## Finding the strain along [11-20] under uniaxial stress at which AlGaO3 (R-3) reaches a given volume per atom

At which strain along [11-20] under uniaxial stress does the volume per atom of AlGaO3 (R-3) come to 9.25 Å³, to within 0.01 Å³? We answer this question with PBE calculations in ABINIT 10.8.3. Runs may be carried out at -3, -2, -1 and 0 %, and at no other settings.

The first run, at 0 %, gives 9.37 Å³. As the value found so far is too high and stretching a crystal usually gives it more volume, the search continues with −1 %. The result at this setting is 9.33 Å³. A straight line through the last two runs reaches the target at about −3.0 %. The nearest available setting is −3 %, which gives 9.25 Å³. This agrees with the target within the tolerance, and the search concludes.